Elastic constant C12 of SiGe2C (P-4m2) as a function of biaxial strain in the (001) plane

The search described here concerns the biaxial strain in the (001) plane at which the elastic constant C12 of SiGe2C (P-4m2) attains 45.22 GPa, allowing a deviation of 2.00 GPa. It relies on calculations with PBEsol, run in Quantum ESPRESSO 7.5. Only the settings -3, -1.5, 0, +1.5 and +3 % are accessible to calculation.

The starting point is 0 %, which gives 55.65 GPa.

This value is too high, and a single run does not indicate in which direction to proceed. A second run is therefore made at -3 %, giving 82.55 GPa.

A straight line through the last two runs reaches the target at about +1.2 %. The nearest available setting is +1.5 %, which gives 45.64 GPa.

The target is thereby reached within the tolerance, and the search closes after three runs.